Which of the crystals that contain tellurium has the wanted Debye temperature

Search over 17 crystals that contain tellurium for a Debye temperature of 231.57 K, within 10.00 K. Method: MACE-MPA-0. Program: MACE. One candidate per run. The table below gives the mean nearest-neighbour distance of every candidate. These values come from earlier calculations.

| candidate | mean nearest-neighbour distance (Å) |
|---|---|
| Zn4TeSeO2 (P-42m) | 2.19 |
| Hf2TeS3 (Ima2) | 2.60 |
| Sb4Te3Se3 (C2/m) | 2.91 |
| Al2TeC (I-42d) | 2.18 |
| SnPb2TeS2 (C2/c) | 2.97 |
| Mg6Te5Se (P3m1) | 2.76 |
| Sr3GeTe (P3m1) | 3.29 |
| Cd4Te3Se (P-43m) | 2.78 |
| Ge2SnTeSe2 (P3m1) | 2.79 |
| WTeO6 (P4/mmm) | 1.92 |
| TiZnCu2Te4 (Aem2) | 2.60 |
| MgCdTe2 (P-3m1) | 3.02 |
| ZnHgTeSe (P3m1) | 2.66 |
| Si2TeO3 (C2) | 1.79 |
| Ga2Cu2Te3S (Pc) | 2.47 |
| Cd4Te2SeS (Pm) | 2.68 |
| Mg4Te3Se (P-4m2) | 2.74 |

For crystals that contain tellurium, earlier results indicate that the Debye temperature is mostly lower where the mean nearest-neighbour distance is larger. The search uses this to decide which candidate to try.

Run 1 is Ge2SnTeSe2. Its Debye temperature comes out as 170.23 K.

Too low, so the search moves to a smaller mean nearest-neighbour distance. TiZnCu2Te4 has 2.60 Å and gives 158.80 K.

The rule of thumb fails for TiZnCu2Te4. Its result lies further from the target. Other things than the mean nearest-neighbour distance matter too. Search continues. Since the result is below the target, I chose a crystal with a smaller mean nearest-neighbour distance, namely Ga2Cu2Te3S (2.47 Å), which gave 227.46 K.

Ga2Cu2Te3S gives 227.46 K, which meets the target. Total: three runs.